At which biaxial strain in the (010) plane does the strain normal to the plane of TiTa (Cmmm) come to -1.07 %, within 0.10 %? I tried to answer this with PBE calculations in VASP. Only the following settings could be computed: -1, -0.5, +0.5 and +1 %.

My first run, at -1 %, gives 1.11 %. So far the value was too high. It is well established that a crystal that is stretched in a plane usually gets thinner across it, so the next setting to try was -0.5 %, and it gave 0.56 %. By a straight line through the last two points, the target should lie around +0.98 %. At +1 %, the nearest setting, the result is -1.11 %. That result lies within the tolerance, so three runs were all it took.